Finding a wanted Young's modulus among crystals of space group Fm-3m that contain germanium

I sought, among 8 crystals of space group Fm-3m that contain germanium, a crystal with a Young's modulus of 61.68 GPa within 10.00 GPa. The Young's modulus was computed with r2SCAN in VASP, one candidate at a time. The table below gives the mean nearest-neighbour distance for each candidate, as obtained in earlier calculations.

| candidate | mean nearest-neighbour distance (Å) |
|---|---|
| Sr2HfGeO6 | 2.09 |
| Ca6SiGeO2 | 2.55 |
| BaGe2PbO6 | 2.10 |
| Ba6GeSnO2 | 2.94 |
| Ca6SiGeN2 | 2.60 |
| Li3Ge | 2.69 |
| CaGe2PbO6 | 2.06 |
| SrGe2PbO6 | 2.07 |

To choose among the candidates, I rely on a trend seen in earlier results for crystals of space group Fm-3m that contain germanium: where the mean nearest-neighbour distance is larger, the Young's modulus is mostly lower. A first calculation, for CaGe2PbO6, gives 317.51 GPa. This is too high, so I turned to a crystal with a larger mean nearest-neighbour distance: Li3Ge, whose mean nearest-neighbour distance is 2.69 Å. It gives 60.61 GPa. The search is over: this is the crystal that meets the target of 61.68 GPa.